The aim was a volume per atom of 32.387 Å³ for K2SnBr6 (Fm-3m), within 0.030 Å³, by varying the biaxial strain in the (001) plane. Calculations used MACE-MPA-0+D3(BJ) in MACE 0.3.16. Only -0.75, 0, +0.75 and +1.5 % are available as settings for the runs.

We started at 0 %. This gives 32.453 Å³.
The current result is too high. Because stretching a crystal usually gives it more volume, the search moved to -0.75 %, which gave 32.281 Å³.
The target of 32.387 Å³ lies between the results for -0.75 % and 0 %. These settings are neighbours. Neither result is within the tolerance, so the search ends without a match. The closest result, 32.453 Å³, came from 0 %. Interpolating linearly between the two gives about -0.29 %.